For CuSb (rock salt), the pressure should reach 0.1 GPa, give or take 0.2 GPa. The setting varied is the volume per atom, and each run uses r2SCAN in VASP. Runs are available only at the following settings: 19.103, 19.493, 19.883, 19.936 and 20.272 Å³.

At 20.272 Å³, the starting point, the result is -3.0 GPa.

At this point the value is too low. We know that a smaller volume means a higher pressure. Following that, the next choice is 19.936 Å³, and the result is -1.7 GPa.

A straight line through the last two runs reaches the target at about 19.471 Å³. The nearest available setting is 19.493 Å³, which gives 0.1 GPa.

That is within the tolerance of the target, so the search ends after three runs in total.